Goal: the thickness of a hydrogen-capped film with (10-10) faces that brings the ionisation energy of SiGe (wurtzite) to 4.684 eV, within 0.010 eV. Each run is a calculation with r2SCAN in GPAW. The calculations can be set up at 6.8, 10.2, 13.6 and 16.9 Å, and at no other settings.

First run: at 13.6 Å, the value is 4.456 eV. The value is too low, but one point does not show the direction. I try 6.8 Å next, which gives 4.687 eV. The result is within the tolerance, so no further runs are needed. The search took two runs in total.